This section describes a search for the share of Ir replaced by Rh at which the calculated c-axis product of resistivity and mean free path of AlIr (CsCl type) equals 23.537 ×10⁻¹⁶ Ω m² within 0.300 ×10⁻¹⁶ Ω m². All runs used PBE as implemented in VASP 6.6.1. Runs are available at 0, 33.3, 66.7 and 100 % and at no other settings.

The initial setting of 66.7 % results in 17.197 ×10⁻¹⁶ Ω m². As the result lies below the target and one point alone does not show which way to proceed, we tried 0 % next, obtaining 23.339 ×10⁻¹⁶ Ω m². This lies within the tolerance, and the search ends here.